Setting the electron affinity of MgS (wurtzite) by adjusting the thickness of a film with (11-20) faces

I ask at which thickness of a film with (11-20) faces the electron affinity of MgS (wurtzite) reaches 1.004 eV, within 0.004 eV, and answer this with TASK calculations in VASP 6.6.1. Before these calculations, I relaxed the crystal structures with a different method, HSE06. The settings available to me were 6, 10.1, 14.1 and 18.1 Å, and I have no results in between.

At 10.1 Å, the first calculation yields 0.976 eV. The value lies below the target. With only one point I cannot tell the direction, so I try 18.1 Å next and obtain 1.014 eV. Since the results at 10.1 Å and 18.1 Å bracket the target, I choose 14.1 Å, between them, and obtain 1.004 eV. This matches the target of 1.004 eV within the tolerance, so I stopped the search after three runs.